The question is which of 15 crystals of space group I-4 comes within 0.04 mₑ of an effective electron mass of 0.91 mₑ. Calculations with PBEsol in VASP check one candidate at a time. Earlier calculations supply the minimum direct gaps listed here for all candidates.

| candidate | minimum direct gap (eV) |
|---|---|
| AlGaAg2S4 | 1.393 |
| MgZnSnSe4 | 1.194 |
| Si9C | 0.982 |
| LiZnPO4 | 5.087 |
| BaCdWMoO8 | 2.588 |
| Al2GaInN4 | 2.051 |
| VBi2AsO8 | 2.288 |
| Li2AlInSe4 | 2.161 |
| CdAg2SiSe4 | 0.672 |
| Al2CdSe4 | 2.026 |
| ZnAg2SiTe4 | 0.590 |
| KH2N | 1.860 |
| GaInHgTe4 | 0.592 |
| ZrTi2SnO8 | 2.443 |
| LiIn2CuTe4 | 0.644 |

Earlier results for crystals of space group I-4 show a trend: the minimum direct gaps and effective electron masses mostly rise together. This trend steers the choice of the next candidate.

The first calculation treats KH2N and yields 0.57 mₑ. The value is too low. Next comes BaCdWMoO8, with a larger minimum direct gap of 2.588 eV, and it gives 0.88 mₑ. The value falls within the tolerance, which makes this the crystal the search looks for.